Among 11 films with (100) faces, which one comes to a minimum direct gap of 6.5 eV, within 0.1 eV? To find out, r2SCAN calculations are run in the unnamed code, one crystal at a time. The mean nearest-neighbour distance of each candidate is known from earlier calculations:

| candidate | crystal structure | film | mean nearest-neighbour distance (Å) |
|---|---|---|---|
| CaSO4(100) | Cmcm | 10.5 Å | 1.6234 |
| Zn4CdTeSe4(100) | Imm2 | 8.2 Å | 2.4487 |
| Sr2TiO4(100) | I4/mmm | 7.7 Å | 2.0768 |
| Mg2ZnCd2S5(100) | Imm2 | 6.0 Å | 2.3949 |
| Sr2Ca2BiSbO(100) | I4mm | 9.5 Å | 2.7284 |
| Mg2CdSeS2(100) | Cmc2_1 | 12.3 Å | 2.4411 |
| PbO2(100) | Pbcn | 7.6 Å | 2.1065 |
| BaZn2P2(100) | I4/mmm | 4.0 Å | 2.4728 |
| Ag3PSe4(100) | Pmn2_1 | 7.8 Å | 2.3558 |
| Mg2SnO4(100) | Pbam | 13.0 Å | 1.9945 |
| Y2ScInN4(100) | I-4m2 | 9.6 Å | 2.2651 |

In previous results for films with (100) faces, the minimum direct gap is mostly smaller when the mean nearest-neighbour distance is larger. That trend guides which candidate to try.

The first candidate is Mg2SnO4(100), with a minimum direct gap of 2.4 eV. The value falls short, so the next choice is CaSO4(100), with a smaller mean nearest-neighbour distance of 1.6234 Å. It comes out at 6.5 eV. The result is within the tolerance. This is the crystal we were searching for.